The aim of this series of runs is to find the pressure at which the mean nearest-neighbour distance of CoMo2 (fluorite) reaches 2.429 Å, within 0.001 Å. Each run is an AM05 calculation in VASP. The settings available for runs are 0, 1.5, 3, 4.5 and 6 GPa, and each run uses exactly one of them.

A first calculation at 0 GPa returns 2.449 Å.
The result up to here was too high. Given that pressure usually brings the atoms closer together, the appropriate next setting was 1.5 GPa, and it gave 2.443 Å.
From a straight line through the previous two points, the target should lie at about 5.0 GPa. The run at 4.5 GPa, the closest setting available, returns 2.433 Å.
A linear estimate from the last two runs places the target near 5.7 GPa, so the next run is made at the nearest available setting, 6 GPa. It yields 2.429 Å.
With this the search was complete, since the result is within the tolerance.